**A search through crystals of space group Fm-3m that contain fluorine for a given Young's modulus**

We search 9 crystals of space group Fm-3m that contain fluorine for a Young's modulus of 82.04 GPa, within 3.00 GPa. Each candidate needs its own calculation. These use PBEsol in VASP 6.6.1. Previous calculations provide the formation energy for all candidates. They are listed in the following table.

```
candidate  formation energy (eV/atom)
Tl2SiF6                        -2.647
HfVF6                          -3.323
Tl2SnF6                        -2.204
K2CaMgF6                       -3.387
Cs2SnF6                        -2.776
Cs2NiF6                        -2.249
Cs2GeF6                        -2.816
Cs2SiF6                        -3.214
K2SiF6                         -3.190
```

For crystals of space group Fm-3m that contain fluorine, earlier results link two properties. A higher formation energy mostly comes with a lower Young's modulus. We pick candidates with this in mind. We begin with K2SiF6, which gives 28.27 GPa. We are below the target. Next is K2CaMgF6, with a lower formation energy of -3.387 eV/atom. Its result is 83.66 GPa. This is the crystal we were looking for. The search stops here.